**Adjustment of biaxial strain in the (001) plane to set the mean nearest-neighbour distance of TiNbMoSi6 (P2)**

Question: at which biaxial strain in the (001) plane does the mean nearest-neighbour distance of TiNbMoSi6 (P2) reach 2.564 Å, within 0.002 Å? The answer is obtained from r2SCAN calculations in VASP 6.6.1. Calculations are available only at 0, +0.75, +1.5 and +2.25 %.

Starting at 0 %, the value obtained is 2.534 Å.

It is known that stretching a crystal usually moves its atoms apart. As the value so far is too low, the search continued with +1.5 %. The result was 2.565 Å. This is within the tolerance of the target, and the search ends.